**Searching crystals that contain cadmium for a target effective hole mass**

Among 13 crystals that contain cadmium, we seek one whose effective hole mass is 2.3 mₑ, within 0.1 mₑ. Calculations with optB88-vdW in CP2K 2026.2 check the candidates one at a time.

Earlier calculations give the band gap of each candidate. The table lists them.

```
candidate,structure,band gap (eV)
Cd3Cl4F2,I4/mmm,2.47
CsLuCdSe3,Cmcm,2.01
Y2CdS4,spinel,1.11
Zn3CdSeS3,P3m1,1.16
CsLuCdTe3,Cmcm,1.54
In2CdS4,spinel,0.86
Zn3Cd3Se5S,P3m1,0.58
CdS,zinc blende,0.88
Zn3CdTe4,P3m1,0.67
CdSe,wurtzite,0.43
Al2CdS4,spinel,2.45
CsLuCdS3,Cmcm,2.55
CdGe2Cl6,P-3m1,2.58
```

A rule of thumb guides the next pick. In earlier results for crystals that contain cadmium, those with a larger band gap mostly have a larger effective hole mass.

We start with Cd3Cl4F2. The result is 0.9 mₑ. That is too low. So the next crystal should have a larger band gap. We pick CdGe2Cl6, with 2.58 eV. It gives 2.3 mₑ. That is close enough to 2.3 mₑ. The search among the crystals ends here.